**Finding the biaxial strain in the (110) plane that gives BaHf2PbO6 (P4/mmm) a target density**

We want the density of BaHf2PbO6 (P4/mmm) to come to 9.359 g/cm³, give or take 0.020 g/cm³, and we look for the biaxial strain in the (110) plane that does this. Each run is a PBEsol calculation in VASP 6.6.1. Only 0, +0.75, +1.5 and +2.25 % can be chosen as settings for a run.

Our first calculation is at 0 %. It gives 9.392 g/cm³. The current value is too high, and since stretching a crystal usually lowers its density, we choose +1.5 % for the next run. It yields 9.216 g/cm³. The target is bracketed by 0 % and +1.5 %. A run at +0.75 %, between the two, gives 9.303 g/cm³. The target of 9.359 g/cm³ falls between the results for 0 % and +0.75 %, but both miss it by more than the tolerance. Of the two, 0 % is closer, giving 9.392 g/cm³. Interpolating linearly between them, we would reach 9.359 g/cm³ at about +0.28 %.

For reference, all of these runs are collected here in the order they were carried out.

```
strain (%)  density (g/cm³)
0                     9.392
1.5                   9.216
0.75                  9.303
```